The question was at which pressure the lattice parameter b of Mn3Fe5 (Cmm2) would be 3.883 Å, with a tolerance of 0.003 Å. It was answered by runs with PBEsol in VASP. Calculations could be carried out only at 0, 3, 6, 9 and 12 GPa.

The search began at 0 GPa, where the calculation gave 3.920 Å. 6 GPa was tried next and gave 3.883 Å. It had been chosen because the value was too high and because pressure usually shortens the lattice parameters. This met the tolerance, and the search stopped after two runs.